Screening crystals of space group P-4m2 for a given minimum optical phonon frequency

The task is to find, among 12 crystals of space group P-4m2, a crystal whose minimum optical phonon frequency is 29.9 cm⁻¹ within 4.0 cm⁻¹. Calculations with PET-OMat-S in UPET treat one candidate after another. Known from earlier work, the bulk modulus of each candidate is shown below.

```
candidate   bulk modulus (GPa)
MnAl2ReSn2                 102
Co2Ni3Cu3                  179
LuMgIn3Tl3                  39
WSnS4                       55
Hf2SiGeS2                  128
Fe3Pd3Pt2                  142
PtSnS4                      44
GaInN2                     140
Si11Sn                      80
HgZnTe2                     37
Si14GeC                     91
MnCoPd3Pt3                 173
```

Previous work on crystals of space group P-4m2 shows that their bulk moduli and minimum optical phonon frequencies mostly increase together, which guides the selection.

For GaInN2, calculated first, the result is 145.9 cm⁻¹.

This is too high, so a crystal with a lower bulk modulus is next: HgZnTe2, with 37 GPa. It gives 31.7 cm⁻¹.

That settles the search: this crystal is the one wanted.